We search 12 sheets that contain bromine for an electron affinity of 3.949 eV. The tolerance is 0.060 eV. Candidates are calculated one after the other with PBE+D3(BJ) in Quantum ESPRESSO. Earlier calculations provide the following values of band gap.

\begin{tabular}{lrr}
\hline
candidate & form & band gap (eV) \\
\hline
Mg2SnBr6 & single layer & 2.9 \\
AuBr & 2 layers & 1.6 \\
CdBr2 & 3 layers & 3.0 \\
GaCuBr4 & 2 layers & 0.4 \\
InBrO & 2 layers & 2.2 \\
SbBr3 & 2 layers & 2.4 \\
Sn2BrN & single layer & 0.5 \\
Sb2S2IBr & 2 layers & 1.7 \\
Mg2BrCl3 & 2 layers & 5.5 \\
CdHgBr4 & 2 layers & 2.0 \\
ZnCdBr2Cl2 & 2 layers & 3.3 \\
ZnCdBr4 & single layer & 3.3 \\
\hline
\end{tabular}

Earlier results for sheets that contain bromine show that a larger band gap mostly goes with a smaller electron affinity. This guides the choice.

We start with GaCuBr4. It gives 4.813 eV.

Too high, so a crystal with a larger band gap is tried: CdHgBr4, at 2.0 eV, which gives 4.923 eV.

The value for CdHgBr4 moved away from the target. Thus band gap is not the only factor. We go on. Since the value is too high, we try ZnCdBr2Cl2. Its band gap of 3.3 eV is larger. The result is 3.901 eV.

This crystal is the one sought, and the search stops.